Among 11 nitrogen-doped crystals, one with a gap between filled and empty levels of 0.99 eV, within 0.07 eV, is sought. Candidates are calculated one at a time with r2SCAN in the unnamed plane-wave code. Earlier calculations supply the change in volume per atom for all candidates, which are listed here.

```
candidate   crystal structure                                                               defect  change in volume (%)
SiGe                    P-6m2  N-doped, +0.8% biaxial strain in the (0001) plane, cell of 36 atoms                  0.05
Sn3Te2Se                P-3m1                                            N-doped, cell of 24 atoms                 -0.14
ZnGa2S4                   I-4                                            N-doped, cell of 35 atoms                 -1.75
Ba3SrTa2O9             P6_3/m                                            N-doped, cell of 30 atoms                  0.43
Na4SeSO8                 F222                                            N-doped, cell of 28 atoms                  1.29
SrRuTeO6                 P312                                            N-doped, cell of 27 atoms                  0.58
Na2MgC2O6                 R-3                                            N-doped, cell of 44 atoms                  0.75
ZnSnP2                  I-42d                                            N-doped, cell of 32 atoms                 -3.07
HfO2                     Pbca                                            N-doped, cell of 48 atoms                  0.32
Nb2Cu3O8                  P-1                                            N-doped, cell of 26 atoms                 -0.23
BaTiO3                    R3m                                            N-doped, cell of 35 atoms                  0.85
```

The choice rests on earlier results for nitrogen-doped crystals, in which a larger change in volume per atom mostly comes with a larger gap between filled and empty levels.

First up is N-doped Na2MgC2O6, with a result of 2.43 eV.

The result is too high. Next is N-doped ZnGa2S4, whose change in volume per atom is smaller at -1.75 %, and it gives 1.03 eV.

It is therefore the crystal that was sought, and no further candidates need checking.